It is to be determined at which pressure the volume per atom of Ta2NbRu3 (P4/mmm) reaches 14.8 Å³, within 0.1 Å³. This is answered by calculations with r2SCAN in VASP 6.6.1. The available settings are limited to 0, 5, 10 and 20 GPa, and no runs are possible at other values.

At 0 GPa, a value of 15.9 Å³ is obtained in the first run.

Because pressure lowers the volume per atom and the current value is too high, 10 GPa is chosen for the next run. It yields 15.3 Å³.

The last two runs are joined by a straight line, which meets the target at roughly 18.3 GPa. A run at 20 GPa, the nearest available setting, yields 14.8 Å³.

With this result inside the tolerance, the search is complete after three runs.